**Which biaxial strain in the (001) plane gives InP (zinc blende) the wanted maximum zone-centre phonon frequency without LO shift**

Question: which biaxial strain in the (001) plane brings the maximum zone-centre phonon frequency without LO shift of InP (zinc blende) to 289.70 cm⁻¹, within 0.80 cm⁻¹? Method: PBEsol in VASP. No setting other than -2, -1, 0, +1 and +2 % is open for a run.

The search starts at 0 %. The result there is 295.47 cm⁻¹.

The value is above the target. A second run at +2 % is needed to find the direction. It gives 289.97 cm⁻¹. This is within the tolerance of the target. The search ends.